# Which strain along [110] under uniaxial stress puts the volume per atom of NbCo4W (F-43m) where I want it

Using PBEsol in VASP, I vary the strain along [110] under uniaxial stress until the volume per atom of NbCo4W (F-43m) is 11.90 Å³ to within 0.01 Å³. Runs are possible at -2.25, -1.5, -0.75 and 0 % and at no other setting.

The first run, at -0.75 %, gives 11.86 Å³.

The current value is too low, and stretching a crystal usually gives it more volume. That points me to 0 %, which came out at 11.90 Å³. Close enough to 11.90 Å³. Search done.